At which biaxial strain in the (11-20) plane does the mean nearest-neighbour distance of AlGaIn2N4 (P3m1) hit 2.004 Å, within 0.001 Å? We find out by running PBE calculations in VASP 6.6.1. For this study, runs are limited to 0, +0.5, +1 and +1.5 %, with nothing in between.

The first run, at 0 %, gives 1.992 Å.
So far the result is too low. We know that stretching a crystal usually moves its atoms apart, so that points to +0.5 % as the next setting. It gives 1.996 Å.
A linear estimate from the last two points puts the target near +1.50 %, so we run the closest setting, +1.5 %, and get 2.004 Å.
The search ends here, since this is within the tolerance. Total: three runs.